Which of 10 crystals of three elements comes to an energy of the first bright exciton of 3.1 eV, give or take 0.2 eV? To find out, G0W0+BSE calculations in VASP 6.6.1 are run for one candidate at a time. The geometries are taken from an earlier relaxation carried out with PBEsol. The mean atomic mass of every candidate is already known and is listed below.

```
candidate  structure  mean atomic mass (u)
ZrW2O8          C2/m                    53
SiC2N4         Pn-3m                    15
NbCu3S4        P-43m                    51
TaCu3S4        P-43m                    62
KHS           Pmc2_1                    24
ScNbF8          Amm2                    29
ZrMo2O8         C2/m                    37
LiAlO2          R-3m                    16
NbTlF8          Amm2                    45
Ca2MgO3         Immm                    25
```

Earlier results for crystals of three elements point to a tendency for the energy of the first bright exciton to be lower when the mean atomic mass is higher, and the search makes use of this. First to be calculated is LiAlO2, which comes out at 8.6 eV. Since the result lies above the target, the next candidate should have a higher mean atomic mass. The crystal TaCu3S4, with 62 u, gives 3.2 eV. This meets the target of 3.1 eV within the tolerance, so this crystal is the match, after two runs.